Calculations in UPET with PET-MAD-S 1.6+D3(BJ) give the density of one candidate at a time. The search covers 12 crystals of space group P-6m2. The target is 5.6 g/cm³, within 0.2 g/cm³.

Each candidate comes with a known mean atomic mass:

| candidate | mean atomic mass (u) |
|---|---|
| GaInS2 | 62 |
| W2TeSe3 | 122 |
| Lu2BeP2S | 75 |
| BaScGeH | 64 |
| MoSnS4 | 57 |
| Al4B4Sb3AsN4 | 40 |
| B4AsN3 | 20 |
| Ga4Te3Se | 93 |
| MgZnPF | 35 |
| Y5AlP6 | 55 |
| Sc3GaN4 | 33 |
| MoTeSe | 101 |

The choice is guided by earlier results. In crystals of space group P-6m2, a higher mean atomic mass mostly comes with a higher density.

The first candidate is MoTeSe. Its density comes out at 7.3 g/cm³. The value is above the target. Next is Lu2BeP2S, with a lower mean atomic mass of 75 u. It gives 5.5 g/cm³. That is close enough to 5.6 g/cm³. The search ends after two runs.